I tried to identify which of 11 crystals that contain nickel has a formation energy matching −0.3627 eV/atom within 0.0700 eV/atom. For this I ran PBEsol calculations in VASP, one candidate at a time. The candidates and their known mean atomic mass are given in the following table.

| candidate | structure | mean atomic mass (u) |
|---|---|---|
| Co2Ni2Pd | R-3m | 68.33 |
| NiAg2Sn | P4/nmm | 98.29 |
| FeNiBP | Pm | 39.08 |
| FeNiPt | Imm2 | 103.21 |
| NiPt2IrSi4 | Pm | 94.18 |
| NiCuCl4 | Cmmm | 44.01 |
| Sr2NiMoS6 | Fm-3m | 52.22 |
| AlNiO3 | R-3 | 26.73 |
| Sc5NiN6 | P-3m1 | 30.63 |
| Mn2NiAuSb2 | P-62m | 101.51 |
| CrNiO3 | R3c | 31.74 |

Earlier results for crystals that contain nickel show that those with a higher mean atomic mass mostly have a higher formation energy. I used this to guide my choice. The first candidate I calculated was Mn2NiAuSb2, and its formation energy came out as 0.1870 eV/atom. Because the result was too high, I looked for a lower mean atomic mass and chose NiPt2IrSi4 at 94.18 u. I got −0.7154 eV/atom. A straight line through the last two results puts the target at a mean atomic mass of about 97.04 u. Of the candidates left, NiAg2Sn (98.29 u) comes nearest, and it gave −0.0596 eV/atom. In the end, the search gave no crystal in the range I needed. My results and the search rule placed the wanted mean atomic mass between 94.18 u and 98.29 u, and none of the candidates still open to me has a value there. The nearest result I obtained belongs to NiAg2Sn, with −0.0596 eV/atom.